## Finding the pressure at which LiI (rock salt) has the desired Debye temperature

Calculations with PBEsol, run in Quantum ESPRESSO, are used to find the pressure that gives LiI (rock salt) a Debye temperature of 276 K within 3 K. Runs can be carried out at the following settings only: 0, 1.5, 3 and 6 GPa.

At 0 GPa, the first calculation yields 208 K. The first value, obtained at the extreme setting, falls short of the target. Only one side is left open, and the next run, with 3 GPa, gives 246 K.

The last two runs, joined by a straight line, point to about 5.4 GPa. At 6 GPa, the nearest setting available, the result is 274 K. The target is 276 K, and this result falls within the tolerance. The search ends after three runs.